**Finding the biaxial strain in the (001) plane that gives Sc2SiGe (Amm2) a set volume per atom**

MACE calculations with MACE-MPA-0 guide the search. The target is a volume per atom of 18.78 Å³ for Sc2SiGe (Amm2), within 0.02 Å³. We vary the biaxial strain in the (001) plane. We restrict the search to the settings we can compute, which are -0.5, 0, +0.5 and +1 %.

We begin with 0 %. This gives 18.63 Å³.

Here stretching a crystal usually gives it more volume. Our result is too low, so +1 % is the sensible next step. It yields 18.95 Å³.

The linear estimate from the last two runs is about +0.47 %. The nearest setting we can use is +0.5 %. The result is 18.79 Å³.

We are within the tolerance now, and the search stops after three runs.